Search among crystals of space group R3m for a target minimum optical phonon frequency

Among 10 crystals of space group R3m, which one has a minimum optical phonon frequency of 179.4 cm⁻¹, within 3.0 cm⁻¹? r2SCAN calculations in the unnamed plane-wave code are run for one candidate at a time. Known mean nearest-neighbour distance, taken from earlier calculations, per candidate:

```
candidate,mean nearest-neighbour distance (Å)
Si7C,2.184
B4P3N,1.818
ZnBe3Te2S2,2.280
GaIn3P4,2.480
AlGaIn2As4,2.501
In5Sb3P2,2.670
LiYTe2,2.859
Al2In3Sb5,2.745
ScAgS2,2.508
HfVWC2,2.130
```

For crystals of space group R3m, earlier results indicate that the minimum optical phonon frequency is mostly lower where the mean nearest-neighbour distance is larger. The search uses this to decide which candidate to try.

Starting with GaIn3P4 gives a minimum optical phonon frequency of 46.9 cm⁻¹. Too low, so the search moves to a smaller mean nearest-neighbour distance. HfVWC2 has 2.130 Å and gives 100.8 cm⁻¹. Below the target. A smaller mean nearest-neighbour distance is needed, so B4P3N comes next, with 1.818 Å. Its result is 179.1 cm⁻¹. This is the crystal searched for. The search ends.